Using EAM in LAMMPS, we calculate the density of Ag (R-3m) at several values of the strain along [1-100] under uniaxial stress until it reaches 10.469 g/cm³, within 0.010 g/cm³. Here the available settings are -3, -1.5, 0, +1.5 and +3 %, and results exist for no others.

We begin at +1.5 % and obtain 10.421 g/cm³. We know that stretching a crystal usually lowers its density. With the value so far too low, this tells us to continue with 0 %, and that run yields 10.474 g/cm³. With this result inside the tolerance, the search is finished.